# Search over share of Si replaced by Ge for the target mean nearest-neighbour distance of SiO2 (P6_3/mmc)

This memo records a search for the share of Si replaced by Ge at which SiO2 (P6_3/mmc) has a mean nearest-neighbour distance of 1.6743 Å, within 0.0060 Å, using rigid-ion Morse in LAMMPS 22 Jul 2025. The set of permitted settings is 0, 25, 50, 75 and 100 %. Runs outside this set are not possible.

Run 1 at 50 %: 1.6271 Å. The result is below the target. A second run at 100 % is needed to see which way to go, and it gives 1.7174 Å.

From a straight line through the two latest results, the target falls at roughly 76 %. The closest available setting is 75 %. It yields 1.6704 Å. This satisfies the tolerance, so no further runs are needed. Total: three runs.